**Progress on screening crystals of space group Imm2 by band gap**

The aim here is to find, among 10 crystals of space group Imm2, one with a band gap of 2.87 eV to within 0.06 eV. Each candidate gets its own LDA calculation in Quantum ESPRESSO, one after the other. Before these calculations, we relaxed all structures with r2SCAN.

The mean atomic mass is already known for every candidate and is listed below.

| candidate | mean atomic mass (u) |
|---|---|
| Ga5As4P | 67.93 |
| Nb2AsP | 72.93 |
| Al2GaAsP2 | 43.43 |
| GaB2N3 | 22.23 |
| In5As4P | 90.48 |
| Al5As4P | 46.56 |
| Zn5SeS4 | 53.41 |
| MgCd2S3 | 57.55 |
| B3As2P | 35.54 |
| TaNb3P4 | 72.95 |

Earlier results for crystals of space group Imm2 show that those with a higher mean atomic mass mostly have a smaller band gap. We use this to guide the choice.

Our first calculation, for MgCd2S3, gives 1.46 eV. The result is below the target, so the next pick has a lower mean atomic mass. That is B3As2P, with 35.54 u, and it gives 1.06 eV. The result for B3As2P moved away from the target, against the rule of thumb, so the mean atomic mass is not all that matters. We carry on with the search. Since we fell short, the next candidate is GaB2N3, whose mean atomic mass is lower at 22.23 u. It comes out at 2.86 eV. With that, we have found the crystal we wanted, and no further candidates need checking.